## Determination of the biaxial strain in the (001) plane required for a target band gap in ZnGeN2 (Pna2_1)

Calculations at the LDA level with SIESTA were used to find the biaxial strain in the (001) plane for which the band gap of ZnGeN2 (Pna2_1) equals 2.022 eV to within 0.020 eV. Runs can be performed only at the settings 0, +1.5, +3 and +4.5 %, and no intermediate values are accessible.

At 0 %, a value of 2.084 eV was obtained. The first run sat at the edge of the available settings and exceeded the target. The search therefore moved inward to +1.5 %, where the result was 1.977 eV. Although the target of 2.022 eV is bracketed by the results for the neighbouring settings 0 % and +1.5 %, both deviate from it by more than the tolerance. The best agreement is found for +1.5 %, with 1.977 eV. By linear interpolation, the target would be reached at roughly +0.9 %.